### Choosing from crystals that contain calcium on the basis of transverse speed of sound

The 9 crystals that contain calcium considered here are calculated one at a time with PBE in GPAW, until one gives a transverse speed of sound of 1.7 km/s within 0.1 km/s.

Earlier calculations give the mean nearest-neighbour distance of every candidate, as set out in the following table.

```
candidate                  mean nearest-neighbour distance (Å)
CaSiO3 (cubic perovskite)                                 1.96
CaMg2Bi2 (P-3m1)                                          3.02
CaTi2PbO6 (Pmm2)                                          1.97
CaPt2 (cubic Laves)                                       2.89
Ca2SeS (P4/mmm)                                           2.92
CaPbB4C4 (I422)                                           1.80
CaHg (CsCl type)                                          3.30
CaNb2O6 (Fm-3m)                                           2.07
CaIr2 (cubic Laves)                                       2.83
```

Within crystals that contain calcium, earlier work shows that a lower transverse speed of sound is mostly found together with a larger mean nearest-neighbour distance, and candidates are chosen accordingly. CaMg2Bi2 is taken first. Its transverse speed of sound is 2.0 km/s. With the result above the target, CaHg follows, having a mean nearest-neighbour distance of 3.30 Å, which is larger. Its result is 1.7 km/s. The result falls within the tolerance of the target, so this is the crystal being sought.